Search over pressure for SiO2 (P3_221): the lattice parameter c should come to 5.1742 Å within 0.0100 Å. Calculations: PBEsol, VASP 6.6.1. Runs are limited to 0, 4, 8 and 16 GPa.

At 0 GPa the calculation gives 5.4525 Å. Current value: too high. It is known that pressure usually shortens the lattice parameters. This points to 8 GPa as the next setting, and it gives 5.2514 Å.

The last step moved toward the target but fell short, so 16 GPa is next. It gives 5.1742 Å. That is near enough to 5.1742 Å, so the search ends after three runs.

The full set of runs follows, in order of execution.

\begin{tabular}{lr}
\hline
pressure (GPa) & c (Å) \\
\hline
0 & 5.4525 \\
8 & 5.2514 \\
16 & 5.1742 \\
\hline
\end{tabular}